It is to be found which of 8 crystals of three elements reaches an effective electron mass of 0.262 mₑ to within 0.050 mₑ. For this, LDA+SOC calculations in GPAW 26.7.0 are run on one candidate at a time. Prior to these calculations, all structures were relaxed with r2SCAN.

The band gap of each candidate, as known from earlier calculations, is listed in the following table.

<table>
<tr><th>candidate</th><th>band gap (eV)</th></tr>
<tr><td>KSnP (P6_3mc)</td><td>0.7</td></tr>
<tr><td>KGeI3 (R3m)</td><td>0.9</td></tr>
<tr><td>CsGeI3 (R3m)</td><td>0.8</td></tr>
<tr><td>Al2TeSe4 (I4/m)</td><td>1.3</td></tr>
<tr><td>InBN2 (P-4m2)</td><td>0.8</td></tr>
<tr><td>Na3BSe3 (C2/c)</td><td>1.9</td></tr>
<tr><td>Ga2AsP (Pmn2_1)</td><td>0.9</td></tr>
<tr><td>Na3BS3 (C2/c)</td><td>2.4</td></tr>
</table>

The selection is guided by a trend seen in earlier results for crystals of three elements: where the band gap is larger, the effective electron mass is mostly larger as well. A first calculation was made for Al2TeSe4, giving 0.625 mₑ. The last result lies above the target, which points to a crystal with a smaller band gap. KGeI3, at 0.9 eV, produces 0.260 mₑ. The result matches the target, 0.262 mₑ, and this crystal is accepted. The search is completed after two runs.